At which biaxial strain in the plane normal to [111] does the pressure of Ir (fcc) reach -9.6 GPa? We allow a tolerance of 0.6 GPa and find the answer with PBE calculations in the unnamed code. To answer this, we work with a short list of settings: -2.5, -2.08, -1.67, -1.25, -0.83, -0.42, +0.42, +0.83, +1.25, +2.08 and +2.5 %. No other settings can be used for the runs.

To start, we run the calculation at +0.83 %. It gives -4.1 GPa. At this point the result is too high. Here a basic fact helps us: stretching a crystal lowers the pressure in it. Following it, we choose +2.08 % for the next run and obtain -9.4 GPa. This is close enough to the target of -9.6 GPa, so the search ends after two runs.